Candidate by candidate, r2SCAN calculations in the unnamed code test 15 crystals of space group I-42d that contain sulfur for a mean nearest-neighbour distance within 0.009 Å of 2.399 Å.

We already know the mean atomic mass for all candidates. Here are the values.

```
candidate,mean atomic mass (u)
CuInS2,60.6
GaCuS2,49.3
NaGaS2,39.2
MgHgS2,72.3
CdZnS2,60.5
InAgS2,71.7
LiYS2,40.0
AlCuS2,38.7
Ga2GeS,61.0
CuBiS2,84.2
SiS2,30.7
GaAuS2,82.7
LiAlS2,24.5
AlAgS2,49.7
LiGaS2,35.2
```

Earlier results for crystals of space group I-42d that contain sulfur show that those with a higher mean atomic mass mostly have a larger mean nearest-neighbour distance as well. This trend guides the choice of candidates.

The search starts with MgHgS2. Its mean nearest-neighbour distance is 2.477 Å. To bring the value down, we try CdZnS2, with a mean atomic mass of 60.5 u, which is lower. It returns 2.391 Å. This crystal fits the target, and the search finishes after two runs.